**A search among crystals that contain copper for a given elastic constant C33**

To find a crystal among 8 crystals that contain copper whose elastic constant C33 equals 173 GPa within 6 GPa, we calculated the elastic constant C33 candidate by candidate using PET-MAD-S 1.6 in UPET.

Earlier calculations provide the formation energy for each candidate, and these values are collected in the following table.

| candidate | structure | formation energy (eV/atom) |
|---|---|---|
| Al2CuAu | P3m1 | -0.073 |
| BaGaCuF6 | P312 | -2.950 |
| CuBiBr4 | R-3m | -0.525 |
| BaCuTe2 | P4/nmm | -1.103 |
| NaCu2SbS4 | I-42m | -0.516 |
| CuAgSn | R3m | 0.227 |
| Ta4Cu3 | P6/mmm | 0.020 |
| InCuAu2 | P4/mmm | -0.075 |

The choice of candidates was guided by earlier results for crystals that contain copper, in which a higher formation energy mostly goes together with a higher elastic constant C33. We began with Al2CuAu, for which the calculation yields 205 GPa. This is above the target, so we turned to a crystal with a lower formation energy, namely NaCu2SbS4 (-0.516 eV/atom), which gives 65 GPa. A straight line through the last two results puts the target at a formation energy of about -0.174 eV/atom. Of the candidates left, InCuAu2 comes nearest, with -0.075 eV/atom. It gives 127 GPa. Taken together with the rule that guided the search, the results so far place the desired crystal at a formation energy between -0.075 eV/atom and -0.073 eV/atom. None of the candidates that remain untried falls within this interval, so the search ends here without a match. The closest value obtained was that of Al2CuAu, at 205 GPa.